This search looked for the biaxial strain in the (001) plane that brought the minimum direct gap of AlGa2As2P (Imm2) to 0.99 eV, within 0.01 eV, using RPBE calculations in GPAW. No runs were possible at settings other than -1, -0.5, 0, +0.5 and +1 %.

The first calculation was done at 0 % and gave 0.97 eV. Since the result was too low and a single run did not show the direction, +1 % was tried next. The value there was 0.91 eV. A linear estimate from the last two runs put the target at about -0.33 %, so the next run was at -0.5 %, the closest setting available. It gave 1.00 eV. The result matched the target of 0.99 eV within the tolerance, and no further runs were made.